The minimum direct gap is to be 1.83 eV, within 0.03 eV, for one of 11 crystals that contain cerium. Candidates are calculated singly with PBEsol, using VASP 6.6.1.

The candidates and their formation energies, as found in earlier calculations, are given in the table.

| candidate | structure | formation energy (eV/atom) |
|---|---|---|
| Ce3SnO8 | C2/m | -2.9966 |
| Ce3ZrO8 | C2/m | -3.5213 |
| Ce2SnO6 | P-3m1 | -2.8384 |
| Ce3TiO8 | C2/m | -3.3079 |
| Ce2HfO6 | Immm | -3.5350 |
| BaNaCePO6 | F-43m | -2.6543 |
| Ce3ZrO8 | P4/mmm | -3.5169 |
| Ce3HfO8 | P4/mmm | -3.5295 |
| Ce3HfO8 | C2/m | -3.5359 |
| Ce2SnPbO6 | R3 | -2.4538 |
| Ba2CeZrO6 | P4/mmm | -3.2792 |

Earlier results for crystals that contain cerium show that those with a higher formation energy mostly have a smaller minimum direct gap. This guides the choice.

The calculation for Ce3ZrO8 (P4/mmm), taken first, gives 1.97 eV.

Since the value exceeds the target, we choose a higher formation energy: Ce3TiO8 (-3.3079 eV/atom), which gives 1.81 eV.

We have found the crystal matching 1.83 eV, after two runs.